Target: a minimum direct gap of 1.934 eV for ZnSe (wurtzite), within 0.030 eV. Setting: biaxial strain in the (10-10) plane. Method: HSE06@PBE in GPAW 26.7.0. The structures used here had been relaxed beforehand with a different method, PBE. For this, the options are -2.4, -1.2, 0, +1.2 and +2.4 %, with nothing outside that list.

We start at 0 %, which gives 2.153 eV. Since the result is above the target and one run cannot show the way, the next run is at +1.2 %. It comes out at 2.006 eV. Since the last step helped but fell short, we continue to +2.4 %. The result is 1.859 eV. This one has no exact answer. +1.2 % and +2.4 % sit next to each other and their results enclose 1.934 eV, but both are outside the tolerance. +1.2 % gives the closest value, 2.006 eV. Drawing a straight line between the two results, the target would be reached at around +1.8 %.

All of the runs above appear in the following table, in order of execution.

\begin{tabular}{lr}
\hline
strain (\%) & minimum direct gap (eV) \\
\hline
0 & 2.153 \\
1.2 & 2.006 \\
2.4 & 1.859 \\
\hline
\end{tabular}